Problem: at which pressure does the volume per atom of InP (zinc blende) reach 25.94 Å³, within 0.09 Å³? I answer this with GFN1-xTB calculations in tblite. I can only carry out calculations at 0, 2, 4 and 6 GPa and at no other setting.

At 0 GPa I obtain 26.66 Å³. So far the value is too high. From physics, pressure lowers the volume per atom. I therefore continue with 4 GPa, and the result is 25.32 Å³. A linear estimate from the last two runs puts the target at about 2.1 GPa. I use the nearest setting, 2 GPa, and obtain 25.94 Å³. The result lies within the tolerance, and I end the search.